Our target is a pressure of -7.5 GPa for Mo (fcc), within 2.0 GPa. We vary the volume per atom and calculate each setting with revPBE in the unnamed plane-wave code. At present the workflow accepts just the settings 14.905, 16.849, 17.497 and 18.145 Å³.

The first result is -20.5 GPa, at 18.145 Å³.

The result so far is too low. Since a smaller volume means a higher pressure, the search moves to 17.497 Å³, which gives -15.0 GPa.

A linear estimate from the last two runs puts the target near 16.61 Å³. We run the nearest available setting, 16.849 Å³, and get -8.2 GPa.

This falls within the tolerance, which completes the search in three runs.